## The biaxial strain in the (0001) plane at which B2PN (R3m) reaches a set strain normal to the plane

At which biaxial strain in the (0001) plane does the strain normal to the plane of B2PN (R3m) come to -0.494 %, within 0.060 %? The search answers this with LDA calculations in GPAW 26.7.0. Calculations are available only at -2, -1, +1 and +2 %.

The starting point is -2 %. There the value is 0.625 %. A result that is too high calls for a change of setting. The change is chosen because a crystal that is stretched in a plane usually gets thinner across it. -1 % is taken next. It yields 0.310 %. A straight line through the last two runs reaches the target at about +1.6 %. The nearest available setting is +2 %. It gives -0.496 %. The tolerance is met. The search took three runs in total.